Calculations with r2SCAN in VASP were made to find at which strain along [1-100] under uniaxial stress the volume per atom of SiC (P3m1) would come to 10.40 Å³, with a tolerance of 0.01 Å³. Only the settings -1, 0, +1 and +2 % were open to calculation.

The search began at 0 %, where the value came out at 10.32 Å³. The value obtained so far was too low. Since stretching a crystal usually gives it more volume, the next run used +2 %, which gave 10.48 Å³.

By a linear estimate through the last two points, the target lay at about +1.0 %. At +1 %, the nearest setting that could be used, the result was 10.40 Å³. It fell within the tolerance, so the search stopped at this point.